Tuning the volume per atom of AlCuTe2 (P3m1) through the biaxial strain in the (0001) plane

For AlCuTe2 (P3m1), the goal is a volume per atom of 26.23 Å³ within 0.04 Å³, and LDA calculations in CP2K 2026.2 are used to find the biaxial strain in the (0001) plane that achieves it. Runs were possible at -1, -0.5, 0, +0.5 and +1 % and at no other settings, which limits the question to these points.

A first calculation at 0 % gives 26.64 Å³. The value so far was too high. Because stretching a crystal usually gives it more volume, the next run used -1 %, which gave 26.25 Å³. That is close enough to the target of 26.23 Å³, and the search is complete after two runs.